**Finding the strain along [0001] under uniaxial stress that gives Mo2TeS3 (P3m1) its wanted band gap**

For Mo2TeS3 (P3m1), we search for the strain along [0001] under uniaxial stress that brings the band gap to 1.161 eV, within 0.008 eV. Each run uses B3LYP in PySCF. A relaxation with PBE+D3(BJ) precedes these calculations and supplies the structures. The available runs use -1.5, -0.75, 0, +0.75 and +1.5 %, and nothing lies in between.

The search begins at 0 %, which gives 1.095 eV. This is too low, and a single run does not show which way to go. A second run at −0.75 % gives 1.047 eV.

A straight line through the last two runs reaches the target at about +1.03 %. The nearest available setting is +0.75 %, and it gives 1.139 eV. The value moves toward the target without reaching it. A run further on, at +1.5 %, returns 1.181 eV. No available setting meets the target of 1.161 eV. The neighbouring settings +0.75 % and +1.5 % bracket it, yet both miss the tolerance. Of the two, +1.5 % comes closest at 1.181 eV, and a linear interpolation places the target near +1.14 %.